## Screening crystals of space group Pmm2 for a given mean nearest-neighbour distance

The aim was to find, among 14 crystals of space group Pmm2, a crystal whose mean nearest-neighbour distance is 2.7732 Å to within 0.0300 Å. Each candidate was calculated separately using PBEsol in VASP. The mean atomic mass of each candidate is already known and is listed below.

| candidate | mean atomic mass (u) |
|---|---|
| V3GeSnC3 | 48 |
| Al2Ni3Cu3 | 53 |
| HfTaCN | 96 |
| TaPtIrW | 188 |
| TiNb2VSi4 | 50 |
| MnCo2Ni4Pd | 64 |
| Ba3Ti2SnO9 | 51 |
| KLaHf2O6 | 63 |
| CrFePdPt | 102 |
| Lu4PdGe8 | 107 |
| NbW3Si4 | 95 |
| Cu5AgPtRu | 90 |
| ZnHg2Pd | 143 |
| BaHf2SnO6 | 71 |

As a guide, earlier results for crystals of space group Pmm2 suggest that a higher mean atomic mass usually goes with a larger mean nearest-neighbour distance, and candidates are chosen on that basis.

1. The calculation for V3GeSnC3, the first candidate, gives 2.0174 Å.
2. Too low, so TaPtIrW was next, as its mean atomic mass of 188 u is higher. The result was 2.7453 Å.

That matches the target of 2.7732 Å, so this crystal is the one looked for.